Calculations with LDA in VASP 6.6.1 were used to find the thickness of a film with (10-10) faces that brings the band gap of CdS (wurtzite) to 1.47 eV within 0.03 eV. The calculations used crystal structures that had been relaxed with r2SCAN. The computed settings are restricted to 3.6, 7.1, 10.7 and 14.3 Å.

Starting at 10.7 Å, the calculation gives 1.31 eV. As the value is below the target and its dependence on the setting is not yet known, a further run was made at 7.1 Å, yielding 1.49 eV. The result agrees with the target of 1.47 eV within the tolerance, so no further runs were made.